To find which of 14 crystals of space group Cm that contain oxygen has a formation energy of −3.7840 eV/atom within 0.0500 eV/atom, candidates are calculated singly with LDA in the unnamed plane-wave code. Below is the volume per atom of each candidate, taken from earlier calculations.

```
candidate   volume per atom (Å³)
La3YO6                     14.87
V3MoO8                     10.98
TiNbVWO8                   11.93
Ti2SnPb3O9                 12.41
HfTi2WO8                   12.37
ScAlIn2O6                  11.41
TiTaNbVO8                  12.33
La3LuO6                    14.71
La3ScO6                    14.74
ZrTi2Pb3O9                 12.68
TiTa2VO8                   12.33
Be5CoO6                     7.31
TiNb2VO8                   12.28
La2YScO6                   13.61
```

Among crystals of space group Cm that contain oxygen, a larger volume per atom has mostly gone with a lower formation energy in earlier results. The search uses this to pick the next candidate.

The search starts with ZrTi2Pb3O9, which gives −2.6705 eV/atom.

The result exceeds the target. La3ScO6, whose volume per atom is larger at 14.74 Å³, follows and gives −3.6955 eV/atom.

Too high, so the search moves to a larger volume per atom. La3YO6, with 14.87 Å³, gives −3.7496 eV/atom.

The search ends with this crystal, which meets the target of −3.7840 eV/atom after three runs.